# Search among crystals that contain oxygen for a given minimum direct gap

The task is to find, among 11 crystals that contain oxygen, one whose minimum direct gap is 4.80 eV within 0.10 eV. Calculations use GLLB-SC in GPAW 26.7.0, one crystal at a time. Before these calculations, each structure was relaxed with r2SCAN. Each candidate's mean atomic mass is known beforehand, as listed below.

| candidate | structure | mean atomic mass (u) |
|---|---|---|
| Sr2MgWO6 | I4/m | 47.94 |
| Ba3ZrTi2O9 | Pmm2 | 49.53 |
| RbHf2GaO6 | P4/mmm | 60.82 |
| HfSi2GeO8 | P3m1 | 36.27 |
| ZrHfTiPb3O9 | P3m1 | 72.21 |
| ZrSi3O8 | P3 | 25.29 |
| SiGeO4 | Cmmm | 27.45 |
| SrCaTi2O6 | P4/mmm | 31.94 |
| TaVO5 | Pnma | 44.56 |
| Mg5ZnO6 | P31m | 23.57 |
| Ba2Sb2O5 | P2_1/c | 66.46 |

Among crystals that contain oxygen, a higher mean atomic mass has mostly gone with a smaller minimum direct gap in earlier results, and the choice follows this. The first candidate is HfSi2GeO8. Its minimum direct gap comes out at 7.39 eV. Too high, so next is RbHf2GaO6, with its higher mean atomic mass (60.82 u). It comes out at 4.44 eV. That is too low, so a crystal with a lower mean atomic mass is next: Ba3ZrTi2O9, at 49.53 u. It gives 4.53 eV. Too low, so next is Sr2MgWO6, with its lower mean atomic mass (47.94 u). It comes out at 5.16 eV. After four runs, the search stops without a result. The results so far and the rule behind the search put the mean atomic mass of the wanted crystal between 47.94 u and 49.53 u. No untried candidate lies in that range. The closest result was Ba3ZrTi2O9, with 4.53 eV.